# Si (diamond): reaching a target mean nearest-neighbour distance by varying the biaxial strain in the (111) plane

The aim is a mean nearest-neighbour distance of 2.3752 Å for Si (diamond), within 0.0007 Å, by changing the biaxial strain in the (111) plane. Each setting was calculated with revPBE, using Quantum ESPRESSO 7.5. One thing to be aware of is that the setting cannot be varied freely. Runs are possible at -1.5, 0, +1.5 and +3 % and at no other values.

A first run at +1.5 % gives 2.3740 Å. The current result is too low, and stretching a crystal usually moves its atoms apart. Putting those two together, the next setting to try was +3 %. It gave 2.3757 Å.

That is close enough to 2.3752 Å, so no further runs were needed. Exactly 2.3752 Å would lie at about +2.56 %, judging by interpolation between the runs.